The aim here is to find the biaxial strain in the (0001) plane at which SiC (wurtzite) attains a strain normal to the plane of 0.41 %, to within 0.04 %. The answer comes from calculations with PBE, run in Quantum ESPRESSO 7.5. Calculations are available only at the following settings: -2, -1, +1 and +2 %.

At +1 %, the starting point, the calculation returns -0.18 %. It is well established that a crystal that is stretched in a plane usually gets thinner across it. As the current result was too low, the setting -1 % was the sensible next choice, and it returned 0.19 %.

A straight line through the last two runs reaches the target at about -2.2 %. The nearest available setting is -2 %, which gives 0.40 %. This meets the target within the tolerance, and three runs were needed in all.